Finding the pressure that gives CdTe (wurtzite) its wanted lattice parameter a

At which pressure does the lattice parameter a of CdTe (wurtzite) reach 4.6188 Å, within 0.0040 Å? Calculations with PET-OMat-S in UPET 0.3.1 answer this. The available runs use 0, 0.5, 1, 1.5 and 2 GPa, and nothing lies in between.

Starting at 0 GPa, we find 4.6806 Å. So far the value is too high. We know that pressure usually shortens the lattice parameters. This points to 1 GPa as the next setting, and it yields 4.6378 Å.

A linear estimate gives about 1.44 GPa. Since 1.5 GPa is the nearest available setting, we run it and get 4.6194 Å. The search ends here, since the result matches 4.6188 Å within the tolerance.